## Searching crystals of space group I-4m2 for a wanted elastic constant C11

This search covers 12 crystals of space group I-4m2. The goal is an elastic constant C11 of 333.9 GPa, within 10.0 GPa. Candidates are calculated one at a time with LDA in the unnamed plane-wave code.

Previous calculations provide the mean nearest-neighbour distance for all candidates. They are listed in the following table.

\begin{tabular}{lr}
\hline
candidate & mean nearest-neighbour distance (Å) \\
\hline
YNbSiGeS8 & 2.24 \\
Si2Ge3C & 2.21 \\
LaNbGe2O8 & 1.83 \\
LaNbSi2O8 & 1.73 \\
LaNbSiGeO8 & 1.77 \\
CaCoNiSi2 & 2.39 \\
CaCoNiSn2 & 2.62 \\
Si2Sn3C & 2.41 \\
Sc2SeO2 & 2.12 \\
LuNbSiGeO8 & 1.75 \\
YNbSiGeO8 & 1.75 \\
Si2Pb3C & 2.49 \\
\hline
\end{tabular}

For crystals of space group I-4m2, earlier results link two properties. A larger mean nearest-neighbour distance mostly comes with a lower elastic constant C11. We pick candidates with this in mind.

We start with CaCoNiSi2. The result is 207.0 GPa.

We are below the target. Next is Sc2SeO2, with a smaller mean nearest-neighbour distance of 2.12 Å. Its result is 172.8 GPa.

The value for Sc2SeO2 is further from the target than before. The mean nearest-neighbour distance alone does not decide the outcome. We keep searching. We are below the target. Next is LaNbSi2O8, with a smaller mean nearest-neighbour distance of 1.73 Å. Its result is 370.3 GPa.

This is too high. So we pick a crystal with a larger mean nearest-neighbour distance: LaNbGe2O8, with 1.83 Å. It gives 332.8 GPa.

The result is close enough to the target. This crystal is the answer.